Screening crystals that contain aluminium by density of states at the Fermi level

Which of 10 crystals that contain aluminium has a density of states at the Fermi level of 0.394 states/eV per atom, to within 0.006 states/eV per atom? The density of states at the Fermi level is calculated with PBE+D3(BJ) in CP2K 2026.2, one candidate at a time. Earlier calculations give the volume per atom of each candidate, as listed below.

```
candidate   structure  volume per atom (Å³)
ZnAlCuAs2        Pmmm                19.070
Al3Sb          I4/mmm                19.076
ZnAlCuP2         Pmmm                17.408
AlP         rock salt                15.722
Al3In          I4/mmm                18.470
Al3Sn          I4/mmm                18.882
AlIn2Te2S2       P3m1                27.521
ZnAlCuSb2        Pmmm                21.149
ZnAlCuBi2        Pmmm                23.032
AlP         NiAs type                15.641
```

Earlier results for crystals that contain aluminium show that those with a larger volume per atom mostly have a higher density of states at the Fermi level. This guides the choice here, though the rule is drawn from crystals that contain aluminium only.

Starting with ZnAlCuBi2, the result is 0.486 states/eV per atom. Since the value is too high, Al3Sb is chosen for its smaller volume per atom of 19.076 Å³. Its result is 0.469 states/eV per atom. Too high. The next candidate should have a smaller volume per atom, so AlP (rock salt) (15.722 Å³) is tried. It gives 0.329 states/eV per atom. Joining the last two points with a straight line gives a volume per atom near 17.279 Å³. ZnAlCuP2, with 17.408 Å³, is nearest among the rest and gives 0.396 states/eV per atom. That result meets the target of 0.394 states/eV per atom, and the search stops after four runs.